**A crystal with the wanted effective hole mass among crystals of space group Pmm2**

We look for a crystal among 9 crystals of space group Pmm2 with an effective hole mass of 0.18 mₑ, to within 0.01 mₑ. Each run covers one candidate, with PBEsol in VASP 6.6.1. The table lists the minimum direct gap of each candidate as obtained in earlier calculations.

| candidate | minimum direct gap (eV) |
|---|---|
| KScTi2O6 | 3.1 |
| Si3Ge | 0.5 |
| Al4SbAsP2 | 0.6 |
| Al2In4As3P3 | 0.6 |
| Al5InP6 | 1.3 |
| Al3InSb2As2 | 0.4 |
| Al3InAs2P2 | 1.3 |
| Mg8Te7Se | 2.1 |
| Al4BiSb3 | 0.9 |

Among crystals of space group Pmm2, a larger minimum direct gap has mostly gone with a larger effective hole mass in earlier results, and the choice follows this.

Starting with KScTi2O6, we obtain an effective hole mass of 2.21 mₑ. This is too high, so next is a crystal with a smaller minimum direct gap: Al3InSb2As2, with 0.4 eV. It gives 0.12 mₑ. A linear estimate from the last two results places the target near a minimum direct gap of 0.5 eV. The closest remaining candidate is Si3Ge, at 0.5 eV, which gives 0.18 mₑ. This crystal is therefore the one looked for. Search complete after three runs.